Calculations with rVV10 in the unnamed code were used to find the biaxial strain in the (0001) plane giving SiSn3C2 (P3m1) a volume per atom of 19.350 Å³, within 0.090 Å³. Only the settings -2.4, -1.2, 0, +1.2 and +2.4 % were available for the runs.

The search began at 0 %, which gave 19.744 Å³. So far the value had been too high. It is known that stretching a crystal usually gives it more volume. On that basis −1.2 % was chosen next, and it gave 19.296 Å³. The value lay within the tolerance, which ended the search. Interpolation between the runs put the exact value of 19.350 Å³ at about −1.06 %.